We vary the pressure for Ga2TeSe (P-6m2). The goal is a minimum direct gap of 0.370 eV, within 0.010 eV. The calculations use PBE+D3(BJ) in VASP 6.6.1. Only a fixed set of settings is available. These are 0, 1, 2 and 4 GPa.

The first run is at 0 GPa. It gives 0.159 eV. The first run was made at an extreme setting. Its result was too low. That leaves only the settings on one side. The next choice is 1 GPa, which gives 0.188 eV. We moved toward the target but did not reach it. We continue to 2 GPa. This gives 0.236 eV. A straight line through the last two runs reaches the target at about 4.8 GPa. The nearest available setting is 4 GPa. It gives 0.369 eV. The tolerance is met. The search took four runs in total.